The target is a band gap of 0.4 eV, within 0.1 eV. The candidates are 12 crystals that contain selenium. Each is calculated in turn with LDA+SOC in GPAW. Before these calculations, the structures had been relaxed with PBEsol.

We already know the mean atomic mass of every candidate. The table lists these values.

| candidate | structure | mean atomic mass (u) |
|---|---|---|
| SrSe2 | I4/mcm | 82 |
| CaZnTeSe | P3m1 | 78 |
| Zn3TeSe2 | I-4m2 | 80 |
| ZnSe | zinc blende | 72 |
| ZnCdTeSe | P3m1 | 96 |
| In3CuAs2Se2 | P-4m2 | 89 |
| ZrHfSe4 | I-4m2 | 98 |
| Mg3TeSe2 | I-4m2 | 60 |
| Y3SeS2 | Immm | 68 |
| In3AgAs2Se2 | P-4m2 | 95 |
| MgZnTeSe | P3m1 | 74 |
| ZnBeTeSe | P3m1 | 70 |

Earlier results for crystals that contain selenium show a pattern. Those with a higher mean atomic mass mostly have a smaller band gap. This guides the choice.

CaZnTeSe is calculated first. Its band gap is 1.0 eV. This is too high. So a crystal with a higher mean atomic mass comes next. That is In3CuAs2Se2, with a mean atomic mass of 89 u. It gives 0.0 eV. A linear estimate asks for a mean atomic mass of about 85 u. Of the remaining crystals, SrSe2 is nearest, with 82 u. This gives 0.4 eV. The result meets 0.4 eV. So this crystal is the answer.